### Search over thickness of a film with (110) faces for the electron affinity of CaH2 (fluorite)

The question was at which thickness of a film with (110) faces the electron affinity of CaH2 (fluorite) reached 2.438 eV, within 0.020 eV. It was answered with PBEsol calculations in Quantum ESPRESSO 7.5. Runs were available for 5.7, 11.4, 17.1 and 22.8 Å, and only for these.

The run at 11.4 Å came first and yielded 2.341 eV. Too low so far. The direction could not be told from one run, so a run at 17.1 Å was added, which gave 2.446 eV. With this the target of 2.438 eV was met within the tolerance, and the search stopped.